Calculations with r2SCAN in GPAW serve to find the share of Se replaced by S that brings the density of SrSe (rock salt) to 4.1 g/cm³, to within 0.1 g/cm³. Calculations are available only at 0, 50, 75 and 100 %, so the answer must be chosen from these settings.

At 0 %, the starting point, the result is 4.5 g/cm³. A value above the target at the extreme first setting leaves only the settings on one side. Of these, 75 % comes next and yields 3.8 g/cm³. A linear estimate from the last two results puts the target at about 43 %, so the run is made at 50 %, the closest setting available, and gives 4.1 g/cm³. At 50 %, the result of 4.1 g/cm³ is close enough to 4.1 g/cm³. In total the search took three runs.